Which of 14 crystals that contain hafnium has a longitudinal speed of sound of 5.787 km/s, within 0.050 km/s? The longitudinal speed of sound is calculated with SevenNet-l3i5 in SevenNet, one candidate at a time. Earlier calculations give the volume per atom of each candidate, as listed in the table below.

```
candidate      structure  volume per atom (Å³)
ZrHfCN            P4/mmm                 12.42
Ba2ScHfO6          Fm-3m                 14.93
Hf7NbN8             C2/m                 11.61
Hf3Co3SiGe2          P-6                 14.96
Zr3HfNbN5           Imm2                 11.90
Sr2HfRuO6           C2/m                 13.23
Hf2TiMoSi4            Pm                 15.82
HfGeO4              Cmmm                 11.23
Hf4Si2GeSnO16      P-4m2                 11.81
HfGeO4             F-43m                 25.62
HfTiN2O               Cc                 11.66
Hf2SiSnO8           Pmmm                 11.61
SrHfAl2O6         P4/mmm                 10.20
Sr3HfTi2O9         P-3m1                 12.89
```

Among crystals that contain hafnium, a larger volume per atom mostly goes with a lower longitudinal speed of sound, according to earlier results. We use this to choose the next candidate. The search starts with Hf4Si2GeSnO16, which gives 6.478 km/s. The result is above the target. We therefore turn to a crystal with a larger volume per atom, namely Hf2TiMoSi4 (15.82 Å³), and obtain 5.828 km/s. Its value matches the target of 5.787 km/s within the tolerance, and the search stops after two runs.